### Matching a wanted minimum direct gap within crystals of space group Cm

This search runs through 16 crystals of space group Cm one by one. It stops at a minimum direct gap of 0.6 eV, within 0.1 eV. All calculations use LDA in CP2K.

Earlier calculations supply the volume per atom for each candidate. The table below gives them.

```
candidate,volume per atom (Å³)
Cd2TeS,28.605
AlB4PN4,11.202
GaAlSb2,28.073
Mo4Te2SeS5,19.442
Si2Ge,20.238
YScGa2N4,11.165
AlGa2InAs4,23.521
ZnCdBr2Cl2,23.757
Ga4SbAsP2,22.167
Al5GaSb2P4,22.446
Al4GaInN6,11.095
Cd5HgTe6,33.599
LaYSc2O6,12.692
GaAl3N4,10.425
MgSnO2,16.528
Mg5CdO6,12.421
```

For crystals of space group Cm, volume per atom and minimum direct gap tend to move in opposite directions. Earlier results show a larger volume per atom mostly paired with a smaller minimum direct gap. This steers the choice.

Candidate one is ZnCdBr2Cl2. Result: 3.2 eV. The result exceeds the target. So the search moves to a larger volume per atom, picking Cd2TeS (28.605 Å³). The result is 0.6 eV. This is the crystal sought. The search ends after two runs.